### How to find the pressure that gives AlBN2 (P-6m2) a wanted density

Our question is simple to state: what pressure brings the density of AlBN2 (P-6m2) to 2.366 g/cm³, to within 0.010 g/cm³? Calculations with PBE+D3(BJ) in VASP will tell us. Runs are available at 0, 1.5, 3 and 4.5 GPa and at no other settings.

Starting at 0 GPa, the calculation returns 2.246 g/cm³. The result is too low, and pressure raises the density. Following that, we choose 3 GPa for the next run and obtain 2.451 g/cm³. The straight line through our last two points crosses the target near 1.8 GPa. Running at 1.5 GPa, the closest setting, gives 2.365 g/cm³. This lies within the tolerance, so we are done.